# Lattice parameter a of Li2Te (antifluorite) as a function of share of Li replaced by Na

The question is which share of Li replaced by Na gives Li2Te (antifluorite) a lattice parameter a of 6.69 Å, allowing 0.04 Å. It is settled by PBEsol calculations in VASP 6.6.1. Calculations are available only at the following settings: 0, 25, 62.5, 75 and 100 %.

Starting at 75 % yields 7.10 Å.
Since one run cannot show the direction, a second is made at 100 % after this high value. It returns 7.25 Å.
The last two runs, joined by a straight line, point to roughly 7 %. 0 % is the closest setting available and yields 6.45 Å.
On a straight line through the previous two results the target falls at about 30 %. Running at 25 %, the nearest setting, gives 6.71 Å.
Here the result is close enough to 6.69 Å to fall within the tolerance, which ends the search.